Screening crystals of space group P6_3mc for a target minimum direct gap

The question is which of 9 crystals of space group P6_3mc has a minimum direct gap of 1.034 eV, within 0.100 eV. I calculate the minimum direct gap with LDA in Quantum ESPRESSO, one candidate at a time. All structures used here had already been relaxed with r2SCAN.

The mean atomic mass of each candidate is known in advance, as listed here.

```
candidate,mean atomic mass (u)
SiC,20.05
HfGeO4,52.52
CuCSN,30.41
Si2SnC3,35.15
CuSeCN,42.13
ZnSe,72.18
Ga2InN3,49.38
Si2PbC3,49.90
ZnHgS2,82.52
```

Earlier results for crystals of space group P6_3mc show that those with a higher mean atomic mass mostly have a smaller minimum direct gap. This relation guides the choice among the candidates. The first calculation, for Si2SnC3, gives a minimum direct gap of 2.463 eV. Above the target, so next comes HfGeO4, whose mean atomic mass is higher at 52.52 u. It gives 4.503 eV. Contrary to the rule, HfGeO4 ends up further from the target. Mean atomic mass does not decide everything, and the search goes on. Since the result is above the target, I picked a crystal with a higher mean atomic mass: ZnHgS2, at 82.52 u. It gives 0.179 eV. A linear estimate from the last two results points to a mean atomic mass near 76.59 u. The closest remaining crystal is ZnSe, at 72.18 u, which gives 1.035 eV. This crystal meets the criterion, so I stopped after four runs.